Calculations with BLYP+D3(BJ) in SIESTA 5.4.2 are performed on one candidate at a time to find which of 8 crystals of space group Imm2 has a mean nearest-neighbour distance of 2.758 Å, within 0.009 Å.

For all candidates the mean atomic mass is available beforehand, as given below.

\begin{tabular}{lr}
\hline
candidate & mean atomic mass (u) \\
\hline
Sr6GeCO2 & 64.24 \\
Mg2Pb3SeS4 & 87.74 \\
Sr6GeSnO2 & 74.91 \\
Cd3TeSeS & 95.98 \\
Mg3TeSeS & 51.92 \\
Sr6SiGeO2 & 65.84 \\
NaNO2 & 17.25 \\
Zn3TeSeS & 72.46 \\
\hline
\end{tabular}

For crystals of space group Imm2, it is known from earlier results that the mean nearest-neighbour distance is mostly larger where the mean atomic mass is higher. This relation served as a guide in the search.

The first candidate is Sr6GeSnO2, for which a mean nearest-neighbour distance of 2.687 Å is obtained. The result lies below the target. Accordingly, Mg2Pb3SeS4, whose mean atomic mass of 87.74 u is higher, is calculated next and gives 2.761 Å. This crystal is therefore the one that was sought, and the search was concluded after two runs.